Calculations with PBE in CP2K were used to determine the strain along [1-100] under uniaxial stress at which the mean nearest-neighbour distance of Si2Ge3Sn7 (P3m1) reaches 2.625 Å, within 0.001 Å. No settings other than -2.4, -1.6, -0.8 and 0 % were considered in the calculations.

The first run, at 0 %, gives 2.637 Å. The next run used -0.8 %, which gave 2.635 Å. This setting was chosen on the side indicated by physics, since stretching a crystal usually moves its atoms apart and the preceding value was too high. The last step did not go far enough, although in the right direction. The next run is made at -1.6 %, yielding 2.631 Å. A straight line through the last two runs reaches the target at about -2.80 %. The nearest available setting is -2.4 %, which gives 2.626 Å. The target 2.625 Å is thereby reached within the tolerance, and no further runs were made.